### Matching a target minimum optical phonon frequency within crystals of two elements

This report follows a search among 9 crystals of two elements. The target is a minimum optical phonon frequency of 62.5 cm⁻¹ within 10.0 cm⁻¹, and we calculate each candidate with rev-vdW-DF2 in VASP 6.6.1. The candidates and their volumes per atom, known from earlier calculations, appear in the table.

```
candidate          volume per atom (Å³)
SiO2 (CdI2 type)                   9.54
Nb2C (CdI2 type)                  14.00
MgI2 (CdI2 type)                  34.17
CoBr2 (CdI2 type)                 23.71
HfS2 (P6_3/mmc)                   21.88
SiSe2 (Ibam)                      27.66
VSe2 (CdI2 type)                  19.69
VS2 (CdI2 type)                   16.67
TaO2 (CdI2 type)                  12.61
```

Earlier results for crystals of two elements show that those with a larger volume per atom mostly have a lower minimum optical phonon frequency, and this guides the choice.

We start with VS2, which gives 249.0 cm⁻¹. To bring the value down, we take CoBr2, a crystal with a larger volume per atom of 23.71 Å³. The result is 95.2 cm⁻¹. A linear estimate from the last two results suggests a volume per atom of roughly 25.21 Å³. The closest remaining candidate is SiSe2, with 27.66 Å³, whose calculation yielded 54.1 cm⁻¹. The result identifies this crystal as the one sought, which completes the search.